# The biaxial strain in its plane at which Bi5SbTe8Se (single layer) reaches the electron affinity I was after

For Bi5SbTe8Se (single layer), I searched for the biaxial strain in its plane that sets its electron affinity to 4.647 eV, within 0.030 eV, using r2SCAN in VASP. Only the following settings could be computed: -2, -1, 0, +1 and +2 %.

At -2 %, the result is 4.166 eV. Because I had started at an extreme setting and fallen short, there was only one direction left to go. I moved to -1 % and obtained 4.321 eV.

Fitting a straight line to the last two runs points to about +1.1 %. The nearest setting, +1 %, gives 4.629 eV. This falls within the tolerance, and I stopped there.